Setting the density of states near the Fermi level of Ni3AuSn4 (P2/m) through the share of Ni replaced by Co

We want to know at which share of Ni replaced by Co the density of states near the Fermi level of Ni3AuSn4 (P2/m) comes to 0.471 states/eV per atom, give or take 0.010 states/eV per atom. The calculations were done with PBEsol in FLEUR. I should say that runs are possible at 0, 33.3, 66.7 and 100 % and at nothing in between.

I started at 66.7 %, which gave 0.553 states/eV per atom. This is above the target, but a single run doesn't show which way to move. A second run at 100 % gave 0.740 states/eV per atom.

This was the wrong direction. Trying 33.3 % on the other side instead gave 0.522 states/eV per atom. Since the last step helped but didn't go far enough, I continued to 0 %. The result was 0.474 states/eV per atom. That meets the target within the tolerance, so there was no need to go further. In all, the search used four runs.

I have collected all of these runs in the table below, kept in the order in which they were made.

```
share replaced (%),DOS within 0.4 eV of the Fermi level (states/eV per atom)
66.7,0.553
100,0.740
33.3,0.522
0,0.474
```